## Finding a crystal with a given formation energy among crystals that contain zinc

This search goes through 12 crystals that contain zinc to find one with a formation energy of −3.5356 eV/atom, within 0.0300 eV/atom. Candidates are calculated one by one with LDA, using SIESTA 5.4.2. The following table gives the mean nearest-neighbour distance of the candidates, taken from earlier calculations.

\begin{tabular}{lrr}
\hline
candidate & structure & mean nearest-neighbour distance (Å) \\
\hline
V3ZnCu3Pd & P4mm & 2.523 \\
Zn3Te2Se & I-4m2 & 2.542 \\
ZnPbSbAs & I2\_12\_12\_1 & 2.554 \\
Na2MgZnAs2 & P-4m2 & 2.716 \\
Zn3TeS2 & P3m1 & 2.335 \\
RbZn2AsSe & I-4m2 & 2.550 \\
MgZn2CdSe4 & P3m1 & 2.481 \\
ZnIr & CsCl type & 2.572 \\
MgZr4ZnO10 & Amm2 & 2.012 \\
LiZn & P4/mmm & 2.551 \\
ZnGa & P4/mmm & 2.550 \\
Zn5HgTe3S3 & P3m1 & 2.442 \\
\hline
\end{tabular}

To decide which candidate to try, we use what is known about crystals that contain zinc. Earlier results show that those with a larger mean nearest-neighbour distance mostly have a higher formation energy. First, RbZn2AsSe is calculated. The result is a formation energy of −0.3223 eV/atom. The result is above the target. The next choice is a crystal with a smaller mean nearest-neighbour distance: MgZr4ZnO10, at 2.012 Å. It gives −3.5358 eV/atom. This crystal meets the target of −3.5356 eV/atom within the tolerance. The search ends here, after two runs.